Which of 15 crystals that contain silicon has an effective hole mass of 3.62 mₑ, within 0.10 mₑ? The effective hole mass is calculated with mBJ in VASP 6.6.1, one candidate at a time. Before these calculations, the structures were relaxed with a different method, r2SCAN.

For each candidate, the band gap is already known from previous calculations:

```
candidate             band gap (eV)
Si7PbC8 (F-43m)                2.15
SiC (R3m)                      2.91
HfSi2GeO8 (Pmmm)               3.47
ZrSiGe2O6 (Pmm2)               2.70
HfSiGe2Sn4O16 (Fmmm)           3.01
Si3SnO8 (Pmmm)                 4.74
ZrHf2SiO8 (Cmm2)               4.15
CaAgAuSiS4 (C2)                1.70
LuYSi2O7 (C2/m)                6.88
Ca3SiS (Imma)                  0.98
BaHfSi3O9 (P-6c2)              7.26
TiSi2O6 (C2)                   5.09
LiCdAgSiS4 (I-4)               2.85
CdAgAuSiS4 (I-4)               1.62
Si5Sn (P2_1/m)                 0.78
```

The choice of candidates is guided by a trend seen in earlier results for crystals that contain silicon, in which a larger band gap is mostly accompanied by a larger effective hole mass.

The search starts with SiC, which gives 0.62 mₑ.

Since the value is too low, the next candidate should have a larger band gap. BaHfSi3O9, with 7.26 eV, gives 3.71 mₑ.

That matches the target of 3.62 mₑ, so this crystal is the one being looked for.